**Finding the thickness of a hydrogen-capped film with (110) faces that gives SiC (zinc blende) its desired ionisation energy**

At which thickness of a hydrogen-capped film with (110) faces does the ionisation energy of SiC (zinc blende) reach 5.337 eV, within 0.007 eV? Calculations with r2SCAN+D3(BJ) in GPAW 26.7.0 are used to answer this question. Before these calculations, the structures were relaxed with a different method, PBEsol. Within this study, a crystal can be computed at 4.6, 6.2, 7.7 and 9.2 Å only.

An initial run is made at 6.2 Å, and it gives 5.378 eV.

The result is too high. To learn which way the value moves, a second calculation is made at 9.2 Å, which returns 5.317 eV.

Since the target falls between the values found at 6.2 Å and 9.2 Å, a setting in between, 7.7 Å, is tried next. The result is 5.335 eV.

With this result inside the tolerance, the search is complete after three runs.